We look for the biaxial strain in the (001) plane that brings the volume per atom of ScN (rock salt) to 11.256 Å³ (tolerance 0.010 Å³), calculating with PBEsol in CP2K. Keep in mind that runs are restricted to -0.5, 0, +0.5 and +1 %.

At +1 %, the result is 11.343 Å³. The value so far is too high. Since stretching a crystal usually gives it more volume, the next setting to try is +0.5 %. It gives 11.258 Å³. Good enough. The search is finished.